For WMoP2Cl2 (P-6m2), I look for the pressure at which the volume per atom comes to 16.083 Å³, within 0.060 Å³, using PBE+D3(BJ) in GPAW 26.7.0. I can run the calculations at 0, 1.5, 3 and 6 GPa and at no other settings.

My first run is at 0 GPa. It gives 16.730 Å³.

So far the value comes out too high. I choose 1.5 GPa next because pressure lowers the volume per atom, and it gives 16.370 Å³.

A straight line through the last two runs reaches the target at about 2.7 GPa. The nearest setting available is 3 GPa, and it gives 16.061 Å³.

This meets the target 16.083 Å³ within the tolerance, so no further runs are needed.

You can find every run from above in this table, kept in the order in which I made them.

```
pressure (GPa)	volume per atom (Å³)
0	16.730
1.5	16.370
3	16.061
```